### Which biaxial strain in the (0001) plane gives PtSe2 (CdI2 type) the mean nearest-neighbour distance we want?

I want the mean nearest-neighbour distance of PtSe2 (CdI2 type) to come to 2.4883 Å, within 0.0008 Å, and I search for the biaxial strain in the (0001) plane that achieves this with LDA calculations in Quantum ESPRESSO 7.5. I can only run the calculations at -2.25, -1.5, -0.75 and 0 %, so the answer must be picked from these settings.

I begin with -0.75 %, which yields 2.4942 Å. The value so far is too high. Since stretching a crystal usually moves its atoms apart, I know which side to search on, and I try -1.5 % next. It gives 2.4886 Å. This meets the target of 2.4883 Å within the tolerance, and the search stops.